**Searching crystals of space group R3m for a given elastic constant C13**

This page records a search among 13 crystals of space group R3m for an elastic constant C13 of 17 GPa (tolerance 4 GPa). Each candidate was calculated individually with MACE-MPA-0 as implemented in MACE 0.3.16. For each candidate, the volume per atom has already been calculated. These values are collected below.

| candidate | volume per atom (Å³) |
|---|---|
| CuSeCN | 19.82 |
| CoNi2Ru2Si10 | 14.03 |
| InBAsN | 15.44 |
| In2SbP | 31.20 |
| V2Ga2Fe3Co | 11.89 |
| NaBiSe2 | 35.32 |
| Si6GeSn | 22.43 |
| TiTa2Co9 | 12.08 |
| Mn3Ni2Pd2 | 12.86 |
| Al3Ga2SbAs4 | 24.53 |
| Ti5AlRuC3 | 12.68 |
| FeCoNi2 | 11.41 |
| HfTi2Ta2N5 | 10.50 |

Earlier results for crystals of space group R3m show that those with a larger volume per atom mostly have a lower elastic constant C13. This tendency guides the choice of the next candidate. Starting with CuSeCN, the result is 34 GPa. The value lies above the target. Si6GeSn, whose volume per atom is larger at 22.43 Å³, is therefore calculated next and gives 46 GPa. With Si6GeSn, the result departed from the target despite the rule of thumb. Other factors besides the volume per atom evidently play a part, and the search goes on. To lower the result, a candidate with a larger volume per atom is needed. Al3Ga2SbAs4, at 24.53 Å³, gives 39 GPa. Linear estimate from the last two points: target at a volume per atom of about 31.13 Å³. Closest remaining candidate: In2SbP, at 31.20 Å³. Result: 31 GPa. The next candidate is NaBiSe2, selected for its larger volume per atom of 35.32 Å³, since the previous value was too high. Its result is 14 GPa. The result falls within the tolerance, so this crystal is the one that was looked for, and the search ends after five runs.